The goal is to find the biaxial strain in the (100) plane that brings the mean nearest-neighbour distance of YScAl2N4 (Pmm2) to 2.0876 Å, with a tolerance of 0.0007 Å. Each run is a PET-OMAD-S calculation in UPET 0.3.1. In this exercise, calculations are limited to -2.25, -1.5, -0.75 and 0 %.

At 0 %, the first calculation gives 2.0975 Å.

The current value is too high. We know that stretching a crystal usually moves its atoms apart. That points to −1.5 % as the next setting, and it gives 2.0876 Å.

That meets the target of 2.0876 Å within the tolerance, and the search ends.